MoS2 (R3m): solving for the strain along [1-100] under uniaxial stress at a wanted minimum direct gap

Calculations with LDA in CP2K 2026.2 were used to find the strain along [1-100] under uniaxial stress at which the minimum direct gap of MoS2 (R3m) is 1.73 eV, within 0.01 eV. The setting can only take the values -2, -1, 0, +1 and +2 %.

First run, at -2 %: 1.92 eV. Result of the first run is too high, and it was taken at the outermost setting. The search therefore continues on the only side left, with 0 %, giving 1.85 eV. Not far enough yet, so further along at +1 %. Result: 1.79 eV. The last two runs, joined by a straight line, reach the target at roughly +2.0 %. At +2 %, the nearest possible setting, the result is 1.74 eV. That is within the tolerance of the target, so the search stops here after four runs.